Which of 11 crystals of space group P4/mmm that contain oxygen has a shear modulus of 57.94 GPa, within 2.00 GPa? To find out, I calculated the shear modulus of the candidates one at a time with MACE-MPA-0 in MACE 0.3.16. As a starting point, here are the mean nearest-neighbour distances of the candidates from earlier calculations.

```
candidate,mean nearest-neighbour distance (Å)
Sr2ZrNbO6,2.2254
Ba2ZrTiO6,2.2075
CaZrAl2O6,1.9821
TiSnPb2O6,2.1526
ScPb2SbO6,2.1838
SrCdO2,2.4925
Sr2TaAlO6,2.1070
Ba4Hf5PbO15,2.2678
Ba2YNbO6,2.2504
YTiAl2O6,1.9807
LiMg6InO8,2.0922
```

To choose the next candidate, I relied on earlier results for crystals of space group P4/mmm that contain oxygen: those with a larger mean nearest-neighbour distance mostly show a lower shear modulus.

Starting with CaZrAl2O6, I obtained a shear modulus of 128.63 GPa.

This value is too high. A larger mean nearest-neighbour distance was called for, so I chose SrCdO2, at 2.4925 Å, which gave 57.08 GPa.

This is the crystal sought. The search took two runs in total.